Which of 12 crystals of three elements has a band gap of 4.1 eV, within 0.1 eV? We calculate the band gap for one candidate at a time, with G0W0@PBE in ABINIT. All calculations use structures relaxed with PBEsol. Known mean atomic masses of the candidates:

| candidate | structure | mean atomic mass (u) |
|---|---|---|
| CaTiO3 | R3m | 27.2 |
| SrHfS3 | P3m1 | 72.5 |
| NbInO4 | P-4m2 | 45.3 |
| HfTiO4 | P4/mmm | 48.4 |
| BaTiO3 | Pm | 46.6 |
| ZrPtSi | half-Heusler | 104.8 |
| Al3SbAs2 | P3m1 | 58.8 |
| ZrGeO4 | Cmmm | 38.0 |
| Ca3SbAs | Pm-3m | 63.4 |
| BaTiO3 | cubic perovskite | 46.6 |
| SrHF | half-Heusler | 35.9 |
| CsCdCl3 | cubic perovskite | 70.3 |

Earlier results for crystals of three elements show that those with a higher mean atomic mass mostly have a smaller band gap. This guides the choice.

The first calculation, for ZrGeO4, gives 2.8 eV. The result is below the target, so the next candidate has a lower mean atomic mass. CaTiO3, at 27.2 u, gives 4.1 eV. The target of 4.1 eV is met, and the search ends with this crystal.